Here, 11 crystals of space group R-3m are candidates, and the task is to find one whose minimum direct gap is 1.44 eV, within 0.04 eV. Minimum direct gap is calculated for each in turn with PBEsol in SIESTA. Before these calculations, all structures were relaxed with PBE. The table lists the mean atomic mass of each candidate, which is already known.

| candidate | mean atomic mass (u) |
|---|---|
| Si4Ge | 37.0 |
| Cs4NbInBr12 | 94.3 |
| Pb2SeS | 131.4 |
| GaInN2 | 53.1 |
| YGa3N4 | 44.3 |
| Sc4In3N7 | 44.5 |
| YAl4N5 | 26.7 |
| YAl3N4 | 28.2 |
| Sc4InN5 | 36.5 |
| Cu7AgO4 | 51.4 |
| Sc3Al2N5 | 25.9 |

Guiding the choice here is a trend from earlier results for crystals of space group R-3m, in which a higher mean atomic mass mostly comes with a smaller minimum direct gap.

The search begins with Sc4InN5, which gives 1.37 eV. Too low. Next comes YAl3N4, whose mean atomic mass is lower at 28.2 u, and it gives 1.25 eV. Against the rule of thumb, YAl3N4 lies further from the target, which shows that mean atomic mass alone does not decide. The search continues. Since the result is too low, Sc3Al2N5 is chosen for its lower mean atomic mass (25.9 u). It gives 1.46 eV. Here the result falls within the tolerance, identifying this crystal as the one looked for.